**Search among crystals of space group Pmm2 for a given effective electron mass**

The question is which of 9 crystals of space group Pmm2 reaches an effective electron mass of 0.30 mₑ, with a tolerance of 0.01 mₑ. Candidates are calculated individually with PBEsol in Quantum ESPRESSO.

The band gap of each candidate is known from earlier calculations and is listed below.

```
candidate      band gap (eV)
ZrTiGe2O6                1.5
Be2Cd4Te5Se              0.9
B3AsP2                   1.0
ZnCd3Se4                 0.6
Mg2Cd4Te5Se              1.0
NaLiTa2O6                2.2
Ba4ZrTi2SnO12            2.7
Ca2Zn2SO3                1.3
CaMgAsBr                 1.0
```

The choice is guided by earlier results for crystals of space group Pmm2: a larger effective electron mass is mostly found where the band gap is larger.

CaMgAsBr is calculated first and gives 0.19 mₑ. To bring the value up, Ca2Zn2SO3 is calculated next, with a larger band gap of 1.3 eV. It yields 0.30 mₑ. This is within the tolerance. The search ends after two runs with this crystal.